It is to be determined at which biaxial strain in the (001) plane an in-plane stress of -0.4 GPa ± 0.1 GPa is obtained for CdAu10Sn (C2). SevenNet-l3i5 calculations are run in SevenNet for this. Runs can be performed at the following settings only: -1.5, -0.75, +0.75 and +1.5 %.

First, -1.5 % is tried. This gives -0.7 GPa. It is known that more stretching needs more tensile stress. With the current value too low, the search was therefore moved to -0.75 %, which gave -0.4 GPa. The result lies close enough to the target, and no further runs are needed. In total, two runs were made.